Using LDA in VASP, we calculate the elastic constant C44 of 11 crystals of space group Fm-3m one at a time until one reaches 83.3 GPa, within 3.0 GPa.

Previous calculations supply the mean nearest-neighbour distance for all candidates, which the table shows.

| candidate | mean nearest-neighbour distance (Å) |
|---|---|
| Cs2NaAlF6 | 2.11 |
| BaSrTi2O6 | 2.12 |
| SrZr2PbO6 | 2.22 |
| K2TeCl6 | 2.73 |
| BaSrZr2O6 | 2.24 |
| Cs2NaBiF6 | 2.41 |
| Li3Sb | 2.78 |
| Li3Ag | 2.70 |
| Cs2NaScF6 | 2.24 |
| Li3Zn | 2.68 |
| Sr2ZrSnO6 | 2.19 |

Among crystals of space group Fm-3m, a larger mean nearest-neighbour distance mostly goes with a lower elastic constant C44, according to earlier results. This guides our next pick.

1. Our first choice, Li3Sb, yields 53.4 GPa.
2. The result falls short, so we pick Li3Zn, whose mean nearest-neighbour distance is smaller at 2.68 Å. We obtain 24.4 GPa.
3. The result for Li3Zn moves away from the target, against the rule of thumb, so the mean nearest-neighbour distance does not decide everything. Since the value lies below the target, we move to a smaller mean nearest-neighbour distance and take BaSrZr2O6, at 2.24 Å. It yields 84.2 GPa.

That value matches the target, 83.3 GPa, and the search ends after three runs.